## Search among crystals of space group P3m1 for a set lattice thermal conductivity at 300 K

Search among 10 crystals of space group P3m1 for a lattice thermal conductivity at 300 K of 31.8 W/(m K), tolerance 1.0 W/(m K). Method: PBEsol in GPAW 26.7.0, one candidate per run. From earlier calculations, the Debye temperature of every candidate is known. It is listed below.

```json
[
  {"candidate": "ZrGeC2", "elastic Debye temperature (K)": 434.1},
  {"candidate": "Al2AsP", "elastic Debye temperature (K)": 434.0},
  {"candidate": "MgGeN2", "elastic Debye temperature (K)": 587.2},
  {"candidate": "ZnCdSeS", "elastic Debye temperature (K)": 239.4},
  {"candidate": "ZrSiC2", "elastic Debye temperature (K)": 487.1},
  {"candidate": "Al3As2P", "elastic Debye temperature (K)": 419.0},
  {"candidate": "AlGaBAs3", "elastic Debye temperature (K)": 397.4},
  {"candidate": "AlInAsP", "elastic Debye temperature (K)": 323.5},
  {"candidate": "Zn2TeS", "elastic Debye temperature (K)": 266.8},
  {"candidate": "Al2InAs3", "elastic Debye temperature (K)": 318.0}
]
```

Earlier results for crystals of space group P3m1 show that a higher Debye temperature mostly goes with a higher lattice thermal conductivity at 300 K. This guides the choice. Start: ZrGeC2, with a lattice thermal conductivity at 300 K of 44.5 W/(m K). The result is above target. We move to a lower Debye temperature and pick AlInAsP (323.5 K). Result: 31.3 W/(m K). The target was 31.8 W/(m K). This crystal meets it, so the search stops.